We look for the biaxial strain in the (100) plane that brings the density of Si2SnO6 (C2) to 3.48 g/cm³ (tolerance 0.01 g/cm³), calculating with SevenNet-l3i5 in SevenNet 0.13.0. The calculations can be run at -2.4, -1.2, 0, +1.2 and +2.4 % and at no other settings.

The first run, at −1.2 %, gives 3.44 g/cm³. The current result is too low, and stretching a crystal usually lowers its density. The search therefore moves to −2.4 % and obtains 3.49 g/cm³. This matches the target of 3.48 g/cm³ within tolerance. The search stops after two runs.